### Target maximum zone-centre phonon frequency without LO shift: a search among crystals of three elements

Among 13 crystals of three elements, we look for one whose maximum zone-centre phonon frequency without LO shift lies within 20 cm⁻¹ of 241 cm⁻¹. The calculations use CP2K 2026.2 at the LDA level, one candidate at a time.

The mean nearest-neighbour distance of each candidate is known from earlier calculations and is listed below.

```json
[
  {"candidate": "Y2BiO2 (I4/mmm)", "mean nearest-neighbour distance (Å)": 2.447},
  {"candidate": "YCu2Pb (Heusler)", "mean nearest-neighbour distance (Å)": 2.841},
  {"candidate": "Ca2CdSb (Amm2)", "mean nearest-neighbour distance (Å)": 3.052},
  {"candidate": "ScInO3 (R3c)", "mean nearest-neighbour distance (Å)": 2.056},
  {"candidate": "Zn2TeS (P3m1)", "mean nearest-neighbour distance (Å)": 2.382},
  {"candidate": "Hg3SeS2 (P3m1)", "mean nearest-neighbour distance (Å)": 2.540},
  {"candidate": "Al3P2N (I-4m2)", "mean nearest-neighbour distance (Å)": 2.147},
  {"candidate": "ScAlO3 (R3c)", "mean nearest-neighbour distance (Å)": 1.893},
  {"candidate": "ZnSnSe2 (R3m)", "mean nearest-neighbour distance (Å)": 2.532},
  {"candidate": "ZnHg3Se4 (Amm2)", "mean nearest-neighbour distance (Å)": 2.532},
  {"candidate": "Bi2Te2S (R3m)", "mean nearest-neighbour distance (Å)": 2.957},
  {"candidate": "Al4P3N (Amm2)", "mean nearest-neighbour distance (Å)": 2.127},
  {"candidate": "Al2TeSe (P6_3mc)", "mean nearest-neighbour distance (Å)": 2.532}
]
```

The choice of candidate is guided by earlier results for crystals of three elements: in these, the mean nearest-neighbour distance and maximum zone-centre phonon frequency without LO shift mostly move in opposite directions, so a larger mean nearest-neighbour distance points to a lower maximum zone-centre phonon frequency without LO shift. The search starts with Al4P3N. Its maximum zone-centre phonon frequency without LO shift comes out at 562 cm⁻¹. As the value exceeds the target, a crystal with a larger mean nearest-neighbour distance is chosen next. This is YCu2Pb, at 2.841 Å, and the result is 175 cm⁻¹. Since the value is too low, ZnSnSe2 is tried next because of its smaller mean nearest-neighbour distance of 2.532 Å. Its result is 251 cm⁻¹. This is the crystal the search was looking for, so it ends here.